Using LDA in VASP, calculate the band gap of 10 crystals of space group C2/c one by one until one comes to 0.9 eV within 0.1 eV. The crystal structures used here come from relaxations done with r2SCAN.

The mean atomic mass of each candidate is already known:

| candidate | mean atomic mass (u) |
|---|---|
| Sr3Si2As4 | 68.75 |
| AuO | 106.48 |
| Sr2InPd2 | 100.58 |
| Ga2Ge2O7 | 36.06 |
| Sr2ZnPd2 | 90.69 |
| Sr3Si2P4 | 49.21 |
| MgZn2 | 51.69 |
| SbO2 | 51.25 |
| Sr2MgPd2 | 82.48 |
| Y2Ge2O7 | 39.55 |

In earlier results for crystals of space group C2/c, a smaller band gap was mostly found together with a higher mean atomic mass. This steers the choice.

Run 1: Sr2InPd2, with a band gap of 0.0 eV.

Too low, so next a crystal with a lower mean atomic mass: Sr2MgPd2 (mean atomic mass 82.48 u), which gives 0.0 eV.

Result below target. Next candidate Sr3Si2As4, whose mean atomic mass of 68.75 u is lower. It gives 0.8 eV.

Search finished with Sr3Si2As4, at 0.8 eV, after three runs.